For GaAlP2 (P3m1), the task is to tune the strain along [1-100] under uniaxial stress until the mean nearest-neighbour distance is 2.3649 Å to within 0.0008 Å. The calculations were done with PBEsol in ABINIT. For reference, the setup only allows runs at -1, 0, +1 and +2 %.

I started at 0 % and got 2.3621 Å. The value so far is too low. Since stretching a crystal usually moves its atoms apart, the next setting to try is +2 %, which gave 2.3680 Å. From the last two runs, a linear estimate gives about +0.9 %. The next run is at +1 %, the closest setting available, and it gives 2.3650 Å. This one is inside the tolerance, which ends the search.

The table below gathers every run from the steps above, in chronological order.

| strain (%) | mean nearest-neighbour distance (Å) |
|---|---|
| 0 | 2.3621 |
| 2 | 2.3680 |
| 1 | 2.3650 |